Searching films that contain magnesium for a target ionisation energy

Using VASP with LAK, we calculate the ionisation energy of 13 films that contain magnesium, one at a time, looking for a value of 8.9 eV within 0.1 eV. Structural relaxation was done beforehand, with r2SCAN.

For each candidate the band gap is known from earlier work, and the values are shown below.

| candidate | crystal structure | film | band gap (eV) |
|---|---|---|---|
| MgCd2Te2Se(010) | Cm | 4.5 Å | 2.676 |
| MgSiN2(010) | Pna2_1 | 16.2 Å | 3.603 |
| MgF2(101) | rutile | 10.3 Å | 6.838 |
| MgHf2O5(001) | Cmcm | 10.4 Å | 3.947 |
| Mg2Ge(311) | antifluorite | 17.3 Å | 0.180 |
| MgZn2O3(010) | Imm2 | 19.4 Å | 2.181 |
| MgCdS2(11-20) | R-3m | 15.2 Å | 1.477 |
| Mg3Se2S(10-10) | P-3m1 | 13.1 Å | 1.153 |
| MgGeO3(001) | Pnma | 7.4 Å | 2.566 |
| Mg5ZnO6(010) | Cmmm | 19.0 Å | 2.947 |
| MgCdSe2(11-20) | R-3m | 7.9 Å | 1.124 |
| KMgBi(100) | P4/nmm | 12.2 Å | 0.500 |
| MgHg2S3(11-20) | P3m1 | 8.2 Å | 1.829 |

Previous work on films that contain magnesium shows that a larger band gap mostly comes with a higher ionisation energy, which gives us a sensible order in which to try the candidates.

Our first candidate, MgCdSe2(11-20), gives 5.4 eV. Too low. A larger band gap should help, so MgHf2O5(001) is next, with a band gap of 3.947 eV. It gives 5.7 eV. The value lies below the target, and the next choice is therefore MgF2(101), with a larger band gap of 6.838 eV. Its result is 8.9 eV. This time the target is met: MgF2(101) gives 8.9 eV. In total, three runs were needed.